For Ni3PdSi4 (Pm), which share of Si replaced by In gives a distance to the site's neighbours of 2.6453 Å? Within 0.0040 Å is close enough. Calculations with PBEsol in VASP 6.6.1 will tell. We can only run the calculations at 0, 6.25, 12.5 and 25 %.

To begin, we take 6.25 %. This yields 2.6163 Å.

That is too low. A second point is needed to see the trend. At 12.5 % the value is 2.6365 Å.

We have not gone far enough. The next run is at 25 %, a step further on. It returns 2.6470 Å.

This is within the tolerance, so the search ends.

To hit 2.6453 Å exactly, one would need about 22.98 %, by interpolation between the runs.